Crystals that contain aluminium screened for a given elastic constant C11

The question was which of 11 crystals that contain aluminium would give an elastic constant C11 of 318.25 GPa, with a tolerance of 10.00 GPa. Candidates were calculated one after the other with MACE-MPA-0 in MACE 0.3.16. Earlier calculations had given the formation energy for every candidate. The values were as follows.

| candidate | structure | formation energy (eV/atom) |
|---|---|---|
| Al2CoRu | I4/mmm | −0.6413 |
| Al5Ni | R-3c | −0.1027 |
| Al2TeC | I-42d | −0.1609 |
| Al3CuP2S2 | P-4m2 | −0.6973 |
| AlIn2Sb3 | P3m1 | −0.1198 |
| AlIn3O6 | R3 | −2.0379 |
| Al5GaAg6O12 | P-31m | −1.9718 |
| Lu4ScAl2GaO12 | R3 | −3.3270 |
| Al4Bi3AsO12 | R3m | −2.2013 |
| AlFe3N4 | R3m | −0.2902 |
| AlAgPbTe4 | I-4 | −0.2176 |

The choice of the next candidate followed earlier results for crystals that contain aluminium, in which a higher formation energy was mostly accompanied by a lower elastic constant C11.

Al3CuP2S2 was taken first, and its elastic constant C11 came out at 147.89 GPa.

Because the last result was too low, Al4Bi3AsO12, with a lower formation energy of −2.2013 eV/atom, was calculated next and gave 261.37 GPa.

Drawing a straight line through the last two results gave a formation energy of about −2.9552 eV/atom for the target. We chose Lu4ScAl2GaO12, whose formation energy of −3.3270 eV/atom was nearest among those left, and obtained 313.65 GPa.

This was the crystal we had been looking for, and the search ended there.